# Setting the Poisson's ratio of InAs (zinc blende) by varying the share of In replaced by Ga

This part of the report searches for the share of In replaced by Ga that gives InAs (zinc blende) a Poisson's ratio of 0.261, within 0.003, based on calculations with r2SCAN+D4 in the unnamed code. Only the settings 0, 25, 50, 75 and 100 % were available for the runs.

I started with a run at 75 %, which gives 0.253. The result is below the target, but with only one run it is not clear in which direction to change the setting, so I ran a second calculation at 25 %, giving 0.280. Drawing a straight line through the last two results, the target would be reached at about 60 %. The closest setting available is 50 %, and it gives 0.267. Neither 50 % nor 75 % meets the tolerance, although the target of 0.261 lies between their results and the two settings are neighbours. The closest result is 0.267, from 50 %. Drawing a straight line between both results gives about 61 % for the target.